Aim of this experiment: find the biaxial strain in the (0001) plane that brings the isotopically pure lattice thermal conductivity at 300 K of GaN (wurtzite) to 153.2 W/(m K) (tolerance 4.0 W/(m K)). Method: PET-OMat-S, as implemented in UPET 0.3.1. For this question, only the settings 0, +0.8, +1.6 and +2.4 % are open to us in the runs.

Run 1 is made at 0 %. Result: 230.0 W/(m K). Because the opening run was made at an extreme setting and already gave a value that is too high, the search can only move in one direction. We continue with +1.6 %, which yields 174.9 W/(m K). The last two runs, joined by a straight line, point to roughly +2.23 %. At +2.4 %, the nearest setting available, the result is 150.7 W/(m K). With this, the target of 153.2 W/(m K) is met within the tolerance, and the search stops.